The question here is which of 11 crystals of space group Fmmm has a density of states near the Fermi level of 0.453 states/eV per atom, within 0.030 states/eV per atom, with the density of states near the Fermi level calculated for one candidate at a time at the LDA level in FLEUR MaX-R8.1. Structural relaxation preceded the calculations and was performed with PBE.

The mean atomic mass of every candidate is already known and is listed in the following table.

| candidate | mean atomic mass (u) |
|---|---|
| NbW2 | 153.5 |
| Hf2Nb3 | 127.1 |
| Ti2W3 | 129.5 |
| Ta2W3 | 182.7 |
| TiW6 | 164.4 |
| TaW2 | 182.9 |
| TaW6 | 183.4 |
| TaMo2 | 124.3 |
| W3Mo2 | 148.7 |
| AlW6 | 161.4 |
| Nb2W3 | 147.5 |

The choice of candidates was guided by earlier results for crystals of space group Fmmm, in which a higher mean atomic mass is mostly accompanied by a lower density of states near the Fermi level.

1. AlW6 is taken as the first candidate and yields 0.505 states/eV per atom.
2. The value lies above the target, which points to a candidate whose mean atomic mass is higher. For TiW6, with 164.4 u, the result is 0.630 states/eV per atom.
3. With TiW6 the search moves away from the target, which indicates that the mean atomic mass alone does not decide the outcome. As the result exceeds the target, the search turns to a crystal with a higher mean atomic mass, namely TaW2 (182.9 u), and obtains 0.456 states/eV per atom.

This value matches the target of 0.453 states/eV per atom within the tolerance, so this crystal is the one sought.